For Ta2O5 (I4/mmm) I looked for the pressure that gives a minimum direct gap of 1.66 eV, accepting a deviation of up to 0.01 eV. The calculations were done with PBEsol in VASP 6.6.1. The settings open to me are 0, 2, 4 and 6 GPa. Nothing in between can be run.

At 0 GPa the result is 1.59 eV.

I began at one end of the available settings. The value was too low, so the only settings left to try were on one side, and I continued with 2 GPa. It gave 1.63 eV.

From the last two runs, a linear estimate points to about 3.5 GPa, so I chose 4 GPa as the nearest available setting. It gives 1.66 eV.

That is within tolerance, so I stopped there.